Dependence of the uniaxial stress of TiPtGe2 (Pmc2_1) on strain along [010] under uniaxial stress

This section locates, by PBEsol calculations in GPAW, the strain along [010] under uniaxial stress for which the uniaxial stress of TiPtGe2 (Pmc2_1) equals 2.1 GPa within 0.2 GPa. Calculations are available only at -3, -1.5, +1.5 and +3 %.

Starting at -3 %, we obtain -3.0 GPa.
It is known that more stretching needs more tensile stress. As the result was too low, the search moved to -1.5 % and obtained -1.7 GPa.
The linear estimate from the last two runs places the target near +2.9 %. We run at +3 %, the closest available setting, and obtain 2.2 GPa.
With this, the search for 2.1 GPa is complete after three runs.